For CuCN (P6mm), the biaxial strain in the (11-20) plane is varied until the band gap comes to 1.139 eV within 0.009 eV. Runs use Quantum ESPRESSO with TPSS. Before these calculations, each structure was relaxed with r2SCAN. Runs are possible only at -1.2, 0, +1.2 and +2.4 %.

At 0 %, the first calculation gives 1.216 eV. The value is too high. With only one run the direction is unknown, so the next run probes -1.2 % and gives 1.143 eV. The tolerance is met, which completes the search after two runs.